Search among crystals that contain tantalum for a target effective electron mass

The aim was to find, among 12 crystals that contain tantalum, one whose effective electron mass is 0.670 mₑ to within 0.040 mₑ. I used LDA in VASP and calculated one candidate at a time.

Values of the band gap from earlier calculations are available for all candidates. They are listed here.

```
candidate       structure  band gap (eV)
TaNbGa2O8           I-4m2           3.28
TaAlSi2O8           I-4m2           3.89
LuTaGe2O6           Fm-3m           1.47
K2TaNbO6             R-3m           1.76
SrLi2TaNbO7          I4mm           1.42
Ta2O5                Pmm2           1.96
Ba3TaGa3Si2O14       P321           3.92
LuTaO4             Cmc2_1           3.43
Ca2TaSbO6            I4/m           1.37
Li2TaNbO6              C2           3.63
Ta2O5                Pbam           2.98
TaNbO5             Pmn2_1           1.95
```

For crystals that contain tantalum, earlier results indicate that a larger band gap mostly goes with a larger effective electron mass, and I chose the candidates with this in mind.

The first candidate is TaNbGa2O8, and its effective electron mass comes out as 1.351 mₑ. Since the result is too high, the next candidate has a smaller band gap. I chose K2TaNbO6 (1.76 eV), which gives 0.377 mₑ. The linear estimate from the last two results is a band gap of about 2.22 eV. Among the remaining crystals, Ta2O5 (Pmm2) with 1.96 eV is nearest, and its result is 0.557 mₑ. The result lies below the target, so the next candidate was Ta2O5 (Pbam), with a larger band gap of 2.98 eV. Its result is 0.655 mₑ. This crystal is the one I was looking for.